### Finding the strain along [010] under uniaxial stress that gives TiCrCN (Cm) a desired volume per atom

This section seeks the strain along [010] under uniaxial stress at which TiCrCN (Cm) attains a volume per atom of 9.549 Å³, to within 0.006 Å³, using PET-OMat-S as implemented in UPET. Calculations are available only at 0, +1.2, +2.4 and +3.6 %, so the answer can be given only in terms of these settings.

The first run, at 0 %, gives 9.419 Å³. The value obtained so far is too low, and since stretching a crystal usually gives it more volume, the next run was placed at +2.4 %, which gave 9.508 Å³. A linear estimate from the two latest runs gives about +3.5 % for the target, and the nearest available setting, +3.6 %, produces 9.548 Å³. This lies within the tolerance of the target, and the search therefore ends here.